At which pressure does the lattice parameter c of ZrHfO4 (P-4m2) come to 5.16 Å, within 0.01 Å? We answer this with calculations using r2SCAN in VASP 6.6.1. Only the settings 0, 3, 6, 9 and 12 GPa were available for the calculations.

We start at 9 GPa, which gives 5.10 Å. The value so far is too low. Since pressure usually shortens the lattice parameters, the next setting should lie on the side that corrects this, so we try 3 GPa, which gives 5.16 Å. That is close enough to the target of 5.16 Å, and the search stops after two runs.